## Tuning the volume per atom of Te (Pm-3m) by pressure

This search varies the pressure for Te (Pm-3m). The target is a volume per atom of 29.720 Å³, give or take 0.090 Å³. The calculations use LDA in CP2K. We can run at 0, 1, 2 and 4 GPa. No other settings are possible.

We start at 0 GPa. The result is 31.471 Å³. So far the result is too high. Since pressure lowers the volume per atom, the next run uses 2 GPa. The result is 30.505 Å³. A straight line through the last two runs reaches the target at about 3.6 GPa. The nearest available setting is 4 GPa. It gives 29.682 Å³. This falls within the tolerance of the target value, 29.720 Å³. The search ends after three runs.

The table below lists all runs in the order they were made.

| pressure (GPa) | volume per atom (Å³) |
|---|---|
| 0 | 31.471 |
| 2 | 30.505 |
| 4 | 29.682 |